We wanted to find the biaxial strain in the (001) plane at which RuO2 (rutile) had an in-plane stress of 7.3 GPa, give or take 0.9 GPa. For that we ran PBEsol in SIESTA. Only the settings -2.4, -1.2, +1.2 and +2.4 % are admissible for the calculations.

Our first try was at -2.4 %, which came out at -11.6 GPa. At this point the value was too low. We knew that more stretching needs more tensile stress, so we moved to +1.2 %, which gave 4.7 GPa. The direction was right, but we had not gone far enough. We continued to +2.4 %, which came out at 9.0 GPa. So the search ended without a setting that hit 7.3 GPa. The results for +1.2 % and +2.4 % sat on either side of it, and no setting lay between those two. Neither was within the tolerance. The nearer was +2.4 %, giving 9.0 GPa. By linear interpolation the target would have been reached at about +1.9 %.